The question is at which biaxial strain in the (0001) plane the volume per atom of MoSeS (P-6m2) reaches 18.644 Å³, within 0.030 Å³. Calculations with PBE+D3(BJ) in GPAW answer it. Runs are available only at -0.75, 0, +0.75 and +1.5 %.

At 0 %, the first run gives 18.412 Å³. The last result was too low. The next setting was chosen on the side indicated by a known effect. That effect is that stretching a crystal usually gives it more volume. With +1.5 %, the value is 18.865 Å³. A straight line through the last two results meets the target near +0.77 %. The run at +0.75 % gives 18.638 Å³. No further runs are needed. The tolerance is met.